**A crystal with the target exciton binding energy among crystals that contain oxygen**

I want to find which of 13 crystals that contain oxygen has an exciton binding energy of 0.751 eV, within 0.030 eV. I calculate the exciton binding energy one candidate at a time with HSE06+BSE in VASP. The geometries come from an earlier relaxation with r2SCAN. From earlier calculations I already have the refractive index at 589 nm with excitons for every candidate, listed below.

```
candidate,structure,"refractive index at 589 nm, with excitons"
BeO,rock salt,1.95
TaInO4,P2/c,2.26
Ca3MgO4,Pmmm,1.92
Ba2TaAlO6,Fm-3m,2.20
Ba3Nb2O8,R-3m,1.99
MgTiZnSnO6,R3,2.20
LiAlO2,R-3m,1.79
TiO2,Fd-3m,1.97
CaTi2PbO6,Pmm2,2.32
KAlC2O6,R-3,1.67
Li3SbO4,P-43n,1.95
Al2O3,Cmc2_1,1.65
SrMgTi2O6,Fm-3m,2.49
```

Earlier results for crystals that contain oxygen show that those with a higher refractive index at 589 nm with excitons mostly have a smaller exciton binding energy. I use this to guide the choice.

The first candidate is Ba3Nb2O8, and its exciton binding energy comes out as 1.219 eV.

Too high, so I move to a higher refractive index at 589 nm with excitons and pick Ba2TaAlO6 (2.20). The result is 0.763 eV.

I stopped here, since this crystal fits the target of 0.751 eV.